The question is which biaxial strain in the (010) plane brings the minimum direct gap of V2Zn2O7 (C2/m) to 2.205 eV, within 0.005 eV. It is answered with PBEsol in VASP. The data set covers 0, +1, +2 and +3 % and no other settings.

We start at 0 %. This gives 2.112 eV. The first result, from an end setting, was too low. Settings on one side are all that is left. We try +1 % next. The result is 2.144 eV.

The last two runs give a linear estimate of about +2.9 %. The next run is at +3 %, the nearest available setting. It gives 2.206 eV. This is within the tolerance. The search ends here.

All runs from this search are listed below in the order they were made.

| strain (%) | minimum direct gap (eV) |
|---|---|
| 0 | 2.112 |
| 1 | 2.144 |
| 3 | 2.206 |